Locating the pressure at which SrFe2As2 (I4/mmm) attains a target density

At what pressure does SrFe2As2 (I4/mmm) attain a density of 7.148 g/cm³, to within 0.040 g/cm³? Calculations with PBEsol in VASP 6.6.1 are used to answer this. Within this study, a crystal can be evaluated at 0, 2.5, 5 and 10 GPa only.

Starting at 0 GPa, one obtains 6.669 g/cm³. So far the value is too low. It is known that pressure raises the density. The search therefore moves to 2.5 GPa, and the result is 6.908 g/cm³. Drawing a straight line through the two most recent points, one expects the target at roughly 5.0 GPa. The run at 5 GPa, the nearest available setting, gives 7.126 g/cm³. This agrees with the target of 7.148 g/cm³ within the tolerance, and the search ends after three runs.